The question here is which strain along [001] under uniaxial stress gives NaTaO3 (cubic perovskite) a mean nearest-neighbour distance of 2.142 Å, to within 0.002 Å. Calculations with PBE, run in VASP 6.6.1, are used to answer it. Within this protocol, a run can be made at each of -3, -1.5, 0, +1.5 and +3 %, and at no setting outside this list.

At 0 %, the starting point, the calculation gives 2.155 Å. The present result is too high, and stretching a crystal usually moves its atoms apart. This points to -3 % as the next setting. There the value comes out at 2.127 Å. Assuming a straight-line dependence through the last two runs, the target would be met at about -1.4 %. At -1.5 %, the nearest available setting, the result is 2.141 Å. The deviation from the target is now within the tolerance. The search therefore ends after three runs.

The following table gathers the runs described so far, listed in the sequence in which they were performed.

```
strain (%)  mean nearest-neighbour distance (Å)
0                                         2.155
-3                                        2.127
-1.5                                      2.141
```